Finding the shear strain between [0001] and [11-20] at which the minimum direct gap of Li2TaSbO6 (R3) is 3.342 eV, within 0.007 eV, took several LDA calculations in GPAW, which I describe below. Before these calculations, the structures were relaxed with PBEsol. Runs are possible only at 0, +1.5, +3 and +4.5 %, so that is the set of settings to choose from.

The first setting was +1.5 %, with a result of 3.445 eV.

Since the result was too high and one point alone gives no direction, I added a run at +3 %, which came out at 3.396 eV.

A straight line through the last two runs reaches the target at about +4.7 %, and the nearest setting available is +4.5 %, which gave 3.343 eV.

Since this lies within the tolerance, the search was complete after three runs.